Target volume per atom in crystals of space group P4/mmm that contain sulfur

Which of 11 crystals of space group P4/mmm that contain sulfur has a volume per atom within 0.3 Å³ of 24.5 Å³? Candidates are calculated one by one with TPSS in VASP. Known values of mean atomic mass for all candidates are listed here.

<table>
<tr><th>candidate</th><th>mean atomic mass (u)</th></tr>
<tr><td>Sn2SeS</td><td>87</td></tr>
<tr><td>Ge2TeS</td><td>76</td></tr>
<tr><td>PbSnS2</td><td>98</td></tr>
<tr><td>Mg2TeS</td><td>52</td></tr>
<tr><td>Pb2SeS</td><td>131</td></tr>
<tr><td>Ge2SeS</td><td>64</td></tr>
<tr><td>Cd2TeS</td><td>96</td></tr>
<tr><td>Pb6TeSe2S3</td><td>135</td></tr>
<tr><td>Pb2TeS</td><td>144</td></tr>
<tr><td>Sn2TeS</td><td>99</td></tr>
<tr><td>Cd2SeS</td><td>84</td></tr>
</table>

In earlier results for crystals of space group P4/mmm that contain sulfur, the mean atomic mass and the volume per atom mostly rise together: a higher mean atomic mass comes with a larger volume per atom. This is used to select candidates.

The first calculation, for Ge2SeS, yields a volume per atom of 20.8 Å³.

The result is too low, so the next candidate has a higher mean atomic mass: Cd2TeS, at 96 u. It gives 24.6 Å³.

The value falls inside the tolerance. This is the crystal the search was for.